Calculations with r2SCAN in the unnamed plane-wave code are used to determine the biaxial strain in the (10-10) plane at which WC (WC type) has a Drude plasma energy of 2.991 eV, to within 0.020 eV. It should be kept in mind that the calculations were restricted to 0, +0.75, +1.5 and +2.25 %.

At +2.25 %, the initial run returns 2.958 eV. With the extreme setting already giving too low a value, the search can only proceed in one direction. The next run therefore uses +0.75 %, and the value it gives is 3.038 eV. The last two runs, joined by a straight line, point to roughly +1.63 %. At +1.5 %, the closest setting available, the value is 2.962 eV. The search ends without a suitable setting. The target, 2.991 eV, falls between the results for +0.75 % and +1.5 %, two adjacent settings, and neither lies within the tolerance. The nearer result is that of +1.5 %, at 2.962 eV. Interpolating linearly between them suggests the target would be reached near +1.21 %.